Biaxial strain in the (100) plane needed for a target in-plane stress in Hf2TiVO8 (Cm)

The question is which biaxial strain in the (100) plane brings the in-plane stress of Hf2TiVO8 (Cm) to -2.6 GPa, within 0.5 GPa. It is answered with r2SCAN in the unnamed code. Values are available at -2, -1, +1 and +2 %. Other settings have no entries.

At +1 %, the first run gives 2.6 GPa. The last value was too high. It is known that more stretching needs more tensile stress. The next run therefore uses -1 %, and the result is -2.8 GPa. That is within the tolerance. In total the search took two runs.